This section follows a search for the biaxial strain in the (10-10) plane that gives Al2SbAs (R3m) a maximum zone-centre phonon frequency without LO shift of 356.19 cm⁻¹, within 0.90 cm⁻¹, the maximum zone-centre phonon frequency without LO shift being calculated with PBEsol in VASP. At our disposal are runs at the settings 0, +0.8, +1.6 and +2.4 % and at no others, and it is within this set that the answer has to be found.

The first run, at +0.8 %, gives 349.99 cm⁻¹.

Being too low, this calls for a change of setting, but its direction cannot be told from one run. A second run at 0 % gives 355.63 cm⁻¹.

This meets the target 356.19 cm⁻¹ within the tolerance, which concludes the search after two runs.